**Matching a wanted shear modulus within crystals of four elements**

Which of 13 crystals of four elements has a shear modulus of 32.4 GPa, within 1.0 GPa? The shear modulus is computed one candidate at a time with LDA in CP2K 2026.2.

The volume per atom of every candidate is already known from previous calculations:

| candidate | volume per atom (Å³) |
|---|---|
| Al4TeSeS2 (Pm) | 25.0 |
| MnBi2Te2Se2 (R-3m) | 27.2 |
| AlGa2InSb4 (Pm) | 29.3 |
| Pb4TeSe2S (Pmmm) | 27.6 |
| GaB3P2N2 (P-6m2) | 13.2 |
| CdHgTeS (Pmm2) | 28.9 |
| GeSn2TeSe3 (Cm) | 25.7 |
| ZnGa2SiAs4 (I-42m) | 21.5 |
| HgGeTeSe (P4/mmm) | 24.1 |
| Al3GaSbAs3 (R3m) | 23.8 |
| AlGa2In3Sb6 (P31m) | 30.8 |
| Al3Ga3SbAs5 (P3m1) | 23.2 |
| Zn2GaAgS4 (I-42m) | 19.6 |

Earlier results for crystals of four elements show that a larger volume per atom mostly goes with a lower shear modulus, which guides the choice here.

First candidate Al4TeSeS2, result 13.3 GPa.

As the value fell short of the target, GaB3P2N2, whose volume per atom is smaller at 13.2 Å³, was calculated next and gave 31.5 GPa.

That is the one, so no further candidates need to be checked.